Finding the share of As replaced by P at which TaAs (NiAs type) reaches a wanted volume per atom

For TaAs (NiAs type), we ask which share of As replaced by P gives a volume per atom of 15.631 Å³, with a tolerance of 0.090 Å³, and answer it with PET-OMAD-S runs in UPET 0.3.1. Runs can be performed at 0, 33.3, 50, 83.3 and 100 %, but not at any intermediate setting.

A first run at 33.3 % gives 16.560 Å³. Too high so far. To see which way to move, we add a run at 0 %, giving 17.094 Å³. Wrong direction. A run at 83.3 %, on the opposite side, gives 15.685 Å³. That result meets the target of 15.631 Å³ within the tolerance, and we stop after three runs.